## Searching among crystals that contain ruthenium for a chosen density of states near the Fermi level

The aim is to find which of 11 crystals that contain ruthenium has a density of states near the Fermi level of 0.979 states/eV per atom, within 0.040 states/eV per atom. The density of states near the Fermi level is calculated with PBE in GPAW, one candidate at a time.

Previous calculations supply the mean nearest-neighbour distance of all candidates, as shown in the table below.

```
candidate          mean nearest-neighbour distance (Å)
NiPtRu2 (P4mm)                                  2.6279
RuWN2 (P3m1)                                    2.0148
KLaRu2O6 (P4/mmm)                               2.1147
CoNiRuSi6 (P3m1)                                2.3426
RuWGe2 (Heusler)                                2.6787
LaRu3Si2 (P6/mmm)                               2.5829
AlRu2Mo (Heusler)                               2.6477
MgRu (P4/mmm)                                   2.7341
CoRu2 (CdI2 type)                               2.6010
Ta2RuRe (Heusler)                               2.7606
IrRuSiGe (P4mm)                                 2.5636
```

Among crystals that contain ruthenium, a larger mean nearest-neighbour distance has mostly gone together with a higher density of states near the Fermi level in earlier results, and the search uses this as a guide.

The first candidate is CoNiRuSi6, and its density of states near the Fermi level comes out as 0.371 states/eV per atom. To raise the value toward the target, we move to a larger mean nearest-neighbour distance with MgRu, whose mean nearest-neighbour distance is 2.7341 Å. Its result is 1.487 states/eV per atom. A straight line through the last two results puts the target at a mean nearest-neighbour distance of about 2.5559 Å. Of the candidates left, IrRuSiGe (2.5636 Å) comes nearest, and it gave 0.499 states/eV per atom. Joining the last two results with a straight line points to a mean nearest-neighbour distance of about 2.6464 Å. Among those still untried, AlRu2Mo (2.6477 Å) is nearest, and its result is 0.968 states/eV per atom. This is the crystal the search was looking for, so no further candidates need to be checked.